Using VASP 6.6.1 with PBE, we search for the strain along [010] under uniaxial stress that brings the mean nearest-neighbour distance of Zr3GeO8 (Immm) to 1.9996 Å within 0.0008 Å. The accessible settings are restricted to -2, -1, 0, +1 and +2 %.

Starting at 0 % gives 2.0032 Å. The result so far is too high. Given that stretching a crystal usually moves its atoms apart, -2 % is run next and yields 1.9956 Å. From a straight line through the last two points, the target lies near -0.9 %. The run at -1 %, closest to it, yields 1.9994 Å. With this result within tolerance, the search for 1.9996 Å ends.

Below, each run is listed in the order in which it was made.

```
strain (%)  mean nearest-neighbour distance (Å)
0                                        2.0032
-2                                       1.9956
-1                                       1.9994
```